The question is at what biaxial strain in the (0001) plane the minimum optical phonon frequency of LiTaO3 (R3c) reaches 132.10 cm⁻¹, to within 0.80 cm⁻¹. It is answered by calculations with SevenNet-l3i5+D3(BJ) in SevenNet 0.13.0. For reference, the available settings are -1.2, 0, +1.2 and +2.4 %, and no others.

First run at 0 %: 134.12 cm⁻¹. That is too high, and one run does not show which way to go, so a second run is made at +2.4 %. It gives 125.28 cm⁻¹. Between 0 % and +2.4 % the value passes the target, so +1.2 % is tried next. Result: 130.34 cm⁻¹. Search ends without a match. The target of 132.10 cm⁻¹ falls between the results for 0 % and +1.2 %, adjacent settings, and both miss by more than the tolerance. Best available: +1.2 %, giving 130.34 cm⁻¹. Linear interpolation puts the target at roughly +0.6 %.